The aim of this search is to find which of 12 crystals of two elements has a minimum direct gap of 5.541 eV, within 0.200 eV. The minimum direct gap is calculated with PBE+SOC in Elk for one candidate at a time. Before these calculations, the structures were relaxed with a different method, PBEsol. The table below lists the candidates together with their mean atomic mass, which is already known.

| candidate | mean atomic mass (u) |
|---|---|
| SrTe (rock salt) | 107.61 |
| CuCl (rock salt) | 49.50 |
| AlN (rock salt) | 20.49 |
| ZnSe (wurtzite) | 72.18 |
| SrSe (rock salt) | 83.30 |
| CaCl2 (fluorite) | 36.99 |
| BeSe (zinc blende) | 43.99 |
| SrS (rock salt) | 59.84 |
| RbH (rock salt) | 43.24 |
| SnS (rock salt) | 75.38 |
| InP (zinc blende) | 72.90 |
| SrO (rock salt) | 51.81 |

Earlier results for crystals of two elements indicate that a higher mean atomic mass mostly goes together with a smaller minimum direct gap. The choice of candidates was based on this. The search begins with InP, for which the calculation gives 0.626 eV. As this is below the target, the next candidate is AlN, whose mean atomic mass of 20.49 u is lower. Its calculation yields 5.666 eV. Since this lies within the tolerance, the crystal in question is the one sought, and the search stops after two runs.